## Crystals of space group Pm-3m that contain oxygen: identification of a crystal with a target Young's modulus

Which of 15 crystals of space group Pm-3m that contain oxygen has a Young's modulus of 259 GPa within 9 GPa? Candidates are calculated one after the other with PBEsol in the unnamed code. Values of formation energy for each candidate, from earlier calculations, are listed below.

```
candidate	formation energy (eV/atom)
CeZr3O8	-3.4497
Sr3SnO	-1.5835
La3YO	-1.1859
ZnCd3O4	-1.0692
Ca3ZnO	-1.2502
VBe3O4	-1.8795
Ca3SnO	-1.7037
Ca3VO4	-2.6165
Sc3InO	-1.5865
Cd4S3O	-0.5680
Mg3SnO	-1.0918
Ba3MgO	-1.0583
Ba3GaO	-1.1959
Sr3PbO4	-2.3815
Sc3ZnO	-1.4785
```

Among crystals of space group Pm-3m that contain oxygen, a higher formation energy has mostly been found together with a lower Young's modulus in earlier results. This trend is used to select candidates. The search starts with Ca3SnO, which gives 117 GPa. Below target. Next is CeZr3O8, with a lower formation energy (-3.4497 eV/atom). Result: 263 GPa. This is the required crystal. The search is complete after two runs.